# Determination of the strain along [100] under uniaxial stress giving a set volume per atom for In2Si2O7 (C2/m)

Target: a volume per atom of 12.443 Å³ within 0.010 Å³ for In2Si2O7 (C2/m). Variable: strain along [100] under uniaxial stress. Calculations: PET-OMat-S, UPET 0.3.1. Only the settings -2.4, -1.2, 0, +1.2 and +2.4 % are available for calculation.

Run 1 (0 %): 12.421 Å³. The value is too low. Given that stretching a crystal usually gives it more volume, the appropriate next setting is +2.4 %. The run with +2.4 % gives 12.539 Å³.

Since the target falls between the results at 0 % and +2.4 %, the next run is at +1.2 %, which lies between them. Result: 12.478 Å³. The available settings do not reach 12.443 Å³ within the tolerance. The bracketing neighbours are 0 % and +1.2 %, and the closer of the two is 0 %, with 12.421 Å³. Joining the two results by a straight line, the target corresponds to about +0.5 %.